The question is which of 11 films with (11-20) faces has a surface energy of 0.282 J/m², within 0.050 J/m². The surface energy is calculated with PET-OMat-S in UPET, one candidate at a time. Values of the mean nearest-neighbour distance, known from earlier calculations, are given for each candidate in the table below.

```
candidate         crystal structure    film  mean nearest-neighbour distance (Å)
CaPbTe2(11-20)                 R-3m   4.5 Å                                3.029
AlB4As5(11-20)                  R3m   7.0 Å                                2.087
ZnBe6Ni(11-20)                 R-3m   9.2 Å                                2.205
GaAlAs2(11-20)                 P3m1   8.0 Å                                2.453
YNbBe2Si2(11-20)              P-3m1   5.6 Å                                2.398
Al2InN3(11-20)                 P3m1   9.8 Å                                1.904
LaAlO3(11-20)                  R-3c  10.7 Å                                1.985
SiGe2Pb(11-20)                  R3m   6.3 Å                                2.489
Zn3CdHgS5(11-20)                R3m   3.9 Å                                2.315
ThHg2(11-20)               P6_3/mmc   4.8 Å                                3.255
Cd3TeSe2(11-20)                P3m1   9.0 Å                                2.669
```

Among films with (11-20) faces, a larger mean nearest-neighbour distance mostly goes with a lower surface energy, according to earlier results. The search uses this trend to pick the next candidate.

Calculation starts with ZnBe6Ni(11-20), whose surface energy comes out at 1.500 J/m².

Since the result exceeds the target, the next choice is CaPbTe2(11-20), whose mean nearest-neighbour distance of 3.029 Å is larger. It yields 0.265 J/m².

This is the crystal sought, and the search ends.